The question here is at which biaxial strain in the (0001) plane the band gap of AlGa2N3 (P3m1) reaches 2.94 eV, within 0.01 eV. We answer it with r2SCAN calculations in VASP. Runs can only be done at the following settings: -2, -1, 0, +1 and +2 %.

At 0 %, the first calculation gives 2.89 eV. That is too low, and from one run we cannot tell which way to go, so the second run is at −1 %. It gives 2.92 eV. A linear estimate based on the last two runs lands at about −1.7 %. The run at the nearest setting, −2 %, gives 2.94 eV. That lands within the tolerance, so we are done after three runs.